**Which of the crystals of space group Ibam has the wanted band gap**

The task is to find, among 10 crystals of space group Ibam, one with a band gap of 2.019 eV ± 0.080 eV. Candidates are calculated one by one with r2SCAN in VASP 6.6.1. The table below gives the volume per atom of each candidate, taken from earlier calculations.

| candidate | volume per atom (Å³) |
|---|---|
| Na3AlP2 | 22.153 |
| Na2SnAs2 | 28.146 |
| K2MnS2 | 27.277 |
| Cs2MnSe2 | 37.332 |
| Sr2Au3PdGe4 | 21.034 |
| Cs2MnS2 | 33.462 |
| Cs2MnTe2 | 44.846 |
| W | 16.366 |
| Zr | 23.459 |
| Mo | 15.978 |

Among crystals of space group Ibam, those with a larger volume per atom mostly have a larger band gap. Earlier results show this. The search uses it.

1. First comes Cs2MnSe2, with a band gap of 2.116 eV.
2. Since this exceeds the target, the search moves to a smaller volume per atom. Cs2MnS2 has 33.462 Å³ and gives 2.017 eV.

Its value meets the target of 2.019 eV. This is the crystal that was looked for.